The aim is to find which of 12 crystals of space group P2/m has a density of 10.82 g/cm³ within 0.20 g/cm³. Calculations with r2SCAN in the unnamed code treat the candidates one after the other. For every candidate, the mean atomic mass is already known and appears in the table below.

```
candidate,mean atomic mass (u)
NiIr2RuSi8,64.07
TiNbMo2,83.17
ZrNbMo2,94.01
HfVMo2,105.33
TaNb2N3,68.13
Zr2HfN3,67.16
Si2GeSnO8,31.29
HfTiMo2O8,45.52
NbMo3O8,42.40
HfNbMo2,115.82
KLaZrTiO6,41.31
TiTaMo2,105.18
```

The choice follows a trend from earlier results: among crystals of space group P2/m, a higher mean atomic mass mostly comes with a higher density. The search begins with Zr2HfN3, which yields 9.37 g/cm³. Since the result is too low, the next candidate has a higher mean atomic mass. TiNbMo2 (83.17 u) gives 8.49 g/cm³. The result for TiNbMo2 moves away from the target, against the rule of thumb, so the mean atomic mass is not all that counts. We continue the search. To bring the value up, we move to HfNbMo2, which has a higher mean atomic mass (115.82 u). Its result is 11.04 g/cm³. From a straight line through the two most recent results, the target corresponds to a mean atomic mass of about 113.00 u. The closest remaining crystal is HfVMo2 (105.33 u), with a result of 10.75 g/cm³. The crystal thus meets the target of 10.82 g/cm³, and no further candidate is needed.